Candidates from a set of 11 films that contain tungsten are calculated one at a time with PBE in VASP 6.6.1, until one shows a density of states near the Fermi level of 0.550 states/eV per atom within 0.010 states/eV per atom.

We collect the mean nearest-neighbour distance of the candidates, taken from earlier calculations, in the following table.

| candidate | crystal structure | film | mean nearest-neighbour distance (Å) |
|---|---|---|---|
| VWCN(11-20) | R3m | 4.6 Å | 1.9981 |
| NbW4(0001) | R-3m | 9.3 Å | 2.6210 |
| Cu5W(10-10) | P6_322 | 3.9 Å | 2.4738 |
| TaW2Mo2(010) | Fmm2 | 9.1 Å | 2.7117 |
| W4Mo(010) | Fmmm | 9.0 Å | 2.6898 |
| W3Mo2(010) | Fmmm | 6.8 Å | 2.6914 |
| WP2(100) | C2/m | 14.9 Å | 2.4157 |
| WP(100) | Pnma | 5.7 Å | 2.4392 |
| HfWO4(010) | – | 10 Å, O at the surface | 1.9981 |
| W3Mo(0001) | R-3m | 3.7 Å | 2.4768 |
| TaWSi4(100) | Cmmm | 4.6 Å | 2.5774 |

Among films that contain tungsten, a larger mean nearest-neighbour distance mostly goes with a higher density of states near the Fermi level in earlier results. We use this trend to choose the next candidate.

Starting with WP2(100), we find a density of states near the Fermi level of 0.442 states/eV per atom.

To bring the value up, we select TaWSi4(100), whose mean nearest-neighbour distance of 2.5774 Å is larger, and obtain 0.873 states/eV per atom.

The straight line through the last two results meets the target at a mean nearest-neighbour distance of about 2.4562 Å, so WP(100), with 2.4392 Å, comes next. It gives 0.547 states/eV per atom.

This crystal meets the requirement, and no further candidates need checking.